To find which of 9 crystals of space group I-42m reaches a band gap of 5.32 eV within 0.20 eV, we ran r2SCANh calculations in VASP, one candidate at a time. The structures used here had been relaxed beforehand with r2SCAN. For each candidate, the mean atomic mass was known beforehand:

```
candidate,mean atomic mass (u)
Li3VO4,17
Ag3AsS4,66
KScHf2O6,54
VCu3O4,38
CaCu2GeTe4,94
KLaHf2O6,63
K3AsS4,40
Cu2HgGeTe4,114
KHf2BiO6,70
```

We used a trend from earlier results for crystals of space group I-42m: those with a higher mean atomic mass mostly have a smaller band gap.

For CaCu2GeTe4, the first candidate, the result was 1.30 eV.

Too low. The next candidate, VCu3O4, had a lower mean atomic mass of 38 u and came out at 1.32 eV.

The value was below the target. We moved to a lower mean atomic mass and took Li3VO4 (17 u), which gave 5.35 eV.

It was within the tolerance, so this crystal was the one sought and the search stopped.